Search over strain along [001] under uniaxial stress for a chosen density in LaRu4Sb12 (Im-3)

The aim is to find the strain along [001] under uniaxial stress at which the density of LaRu4Sb12 (Im-3) reaches 8.407 g/cm³, to within 0.006 g/cm³. The density is calculated with PBEsol in VASP. Calculations are available only at the following settings: -0.75, 0, +0.75 and +1.5 %.

At +0.75 %, the first run yields 8.329 g/cm³.
As the result to date is too low, and because stretching a crystal usually lowers its density, the search moves to 0 %. This gives 8.366 g/cm³.
A linear estimate based on the last two runs gives about -0.83 %. Taking the nearest available setting, -0.75 %, the result is 8.403 g/cm³.
This value is acceptable, being within the tolerance, and the search concludes with three runs in all.